### LaPb3 (Cu3Au type): entropy at 298 K as a function of share of Pb replaced by Sn

A search was made for the share of Pb replaced by Sn that brought the entropy at 298 K of LaPb3 (Cu3Au type) to 51.80 J/(K·mol of atoms), within 0.40 J/(K·mol of atoms), using calculations with PET-OMAD-S in UPET. No settings other than 0, 33.3, 66.7 and 100 % could be used for the runs.

The initial setting was 0 %, for which 57.57 J/(K·mol of atoms) was obtained. Because the opening run sat at an extreme of the range and its result exceeded the target, the search continued from the one side left open. Setting 33.3 % was tried next and yielded 54.25 J/(K·mol of atoms). The last two results, joined by a straight line, pointed to roughly 58 %. Since 66.7 % was the nearest available setting, the run was made there, giving 51.78 J/(K·mol of atoms). As this was within the tolerance, the search stopped at that point.